The question is which of 11 crystals of two elements has an electronic permittivity of 5.961, within 0.100. The electronic permittivity is calculated with PBEsol in VASP, one candidate at a time. Structures were not relaxed in this step. They had been relaxed beforehand with PBE.

Known values of the band gap from earlier calculations are listed for all candidates.

| candidate | band gap (eV) |
|---|---|
| MgTe (wurtzite) | 2.252 |
| MgF2 (rutile) | 6.641 |
| AlN (wurtzite) | 3.954 |
| GaN (wurtzite) | 1.673 |
| CdF2 (rutile) | 2.739 |
| ZnS (wurtzite) | 1.947 |
| PbI2 (rutile) | 1.983 |
| BN (wurtzite) | 4.983 |
| PbBr2 (rutile) | 2.479 |
| PbCl2 (rutile) | 2.986 |
| ZnS (P6_3mc) | 1.899 |

Earlier results cover crystals of two elements. Within this group, the electronic permittivity is mostly lower when the band gap is larger. This trend guides the next choice.

AlN is calculated first. It gives 4.603. Too low. The next pick is PbBr2, whose band gap is smaller, at 2.479 eV. It gives 4.979. The value lies below the target. So the next candidate should have a smaller band gap. GaN is chosen, at 1.673 eV. Its result is 6.073. The target should lie near a band gap of 1.756 eV, by a straight line through the last two results. ZnS (P6_3mc) has 1.899 eV, the nearest value left. The calculation gives 6.056. Its value meets the target of 5.961 within the tolerance. The search stops with this crystal.